At which biaxial strain in the (001) plane does Pd2SiGe (Pmn2_1) have a mean nearest-neighbour distance of 2.4800 Å, within 0.0006 Å? To find out, we run r2SCAN calculations in VASP at several settings. Calculations are available only at -0.75, 0, +0.75 and +1.5 %, so the answer has to be chosen from among these settings.

At 0 %, the first run gives a value of 2.4720 Å. The result up to now is too low. It is known that stretching a crystal usually moves its atoms apart, so the setting should be changed in that sense, and we therefore try +1.5 %, obtaining 2.4797 Å. The result agrees with 2.4800 Å to within the tolerance, and no further runs are needed.